Target transverse speed of sound in crystals of space group Cmm2: candidate search

The question is which of 17 crystals of space group Cmm2 reaches a transverse speed of sound of 3.7 km/s within 0.1 km/s. Calculations with PBEsol in VASP 6.6.1 address one candidate at a time. For each candidate the mean atomic mass is known in advance:

<table>
<tr><th>candidate</th><th>mean atomic mass (u)</th></tr>
<tr><td>Mg3HgSe2S2</td><td>61.95</td></tr>
<tr><td>Mg3CdSe2S2</td><td>50.92</td></tr>
<tr><td>TaAu3Te2Se2</td><td>148.13</td></tr>
<tr><td>MgZn3Se2S2</td><td>55.31</td></tr>
<tr><td>HfSiSn2O8</td><td>47.67</td></tr>
<tr><td>Zn3PbSe2S2</td><td>78.18</td></tr>
<tr><td>SiGeSn2O8</td><td>38.84</td></tr>
<tr><td>Hf2SiGeO8</td><td>48.81</td></tr>
<tr><td>Hf2GeSnO8</td><td>56.36</td></tr>
<tr><td>Zn2Cd3Hg3Se8</td><td>106.35</td></tr>
<tr><td>Si5Sn2C</td><td>48.73</td></tr>
<tr><td>TaWMo2Si8</td><td>65.11</td></tr>
<tr><td>BeCd3Se2S2</td><td>71.04</td></tr>
<tr><td>ZnCd3Te2Se2</td><td>101.97</td></tr>
<tr><td>Al2Ga2SbAs3</td><td>67.49</td></tr>
<tr><td>Si5Sn2Pb</td><td>73.13</td></tr>
<tr><td>AlIn3Sb2P2</td><td>84.61</td></tr>
</table>

The choice relies on earlier results for crystals of space group Cmm2: where the mean atomic mass is higher, the transverse speed of sound is mostly lower. Candidate 1, Hf2SiGeO8: transverse speed of sound 4.0 km/s. Above target. Hf2GeSnO8, whose mean atomic mass is higher at 56.36 u, gives 3.6 km/s. With a target of 3.7 km/s, this crystal meets the criterion, and no further crystals are needed.